The goal is a mean nearest-neighbour distance of 2.6769 Å for V3BiSb (R-3m), with a tolerance of 0.0010 Å, and the setting we vary is the biaxial strain in the (0001) plane. Each run is a PET-OMat-S calculation in UPET. The set of possible runs is limited to -0.5, 0, +0.5 and +1 %.

Starting at 0 %, the result is 2.6867 Å. That's too high, but one run doesn't tell us which way to go, so we try +0.5 % next. It gives 2.6763 Å.

That meets the target of 2.6769 Å within the tolerance. The search took two runs in total. If we interpolate between the runs, exactly 2.6769 Å would come at about +0.471 %.